The target is an ionisation energy of 4.8 eV, within 0.1 eV. There are 10 films with (100) faces to choose from. Candidates are calculated one by one, using r2SCAN in GPAW.

For each candidate, the band gap has already been calculated. The values are collected below.

```json
[
  {"candidate": "RbKS3(100)", "crystal structure": "Cmc2_1", "film": "14.7 Å", "band gap (eV)": 1.7},
  {"candidate": "Sn3TeSe2(100)", "crystal structure": "Immm", "film": "4.4 Å", "band gap (eV)": 0.9},
  {"candidate": "CdSb2(100)", "crystal structure": "Pna2_1", "film": "22.7 Å", "band gap (eV)": 1.0},
  {"candidate": "GeSn(100)", "crystal structure": "Pmna", "film": "8.6 Å, H-capped", "band gap (eV)": 0.9},
  {"candidate": "SiO2(100)", "crystal structure": "I4_1/amd", "film": "7.0 Å", "band gap (eV)": 5.3},
  {"candidate": "Si2Ge3Sn(100)", "crystal structure": "Pmn2_1", "film": "8.1 Å, H-capped", "band gap (eV)": 1.4},
  {"candidate": "Zn3Se2S(100)", "crystal structure": "Cmc2_1", "film": "17.6 Å", "band gap (eV)": 2.5},
  {"candidate": "ZrHfTi2O8(100)", "crystal structure": "Imm2", "film": "10.1 Å", "band gap (eV)": 2.1},
  {"candidate": "In5Sb3P2(100)", "crystal structure": "Imm2", "film": "6.6 Å", "band gap (eV)": 0.6},
  {"candidate": "Ga2InSb3(100)", "crystal structure": "I-4m2", "film": "4.4 Å", "band gap (eV)": 1.0}
]
```

For films with (100) faces, earlier results link two properties. When the band gap is larger, the ionisation energy is mostly higher. The search follows this trend.

First comes GeSn(100). Its result is 4.6 eV.

This lies below the target. A larger band gap should help. CdSb2(100) is taken next, with a band gap of 1.0 eV. The result is 4.6 eV.

Too low. The next candidate needs a larger band gap. That is Si2Ge3Sn(100), at 1.4 eV. Its result is 4.7 eV.

That is close enough to 4.8 eV. So this crystal is the answer. It took three runs.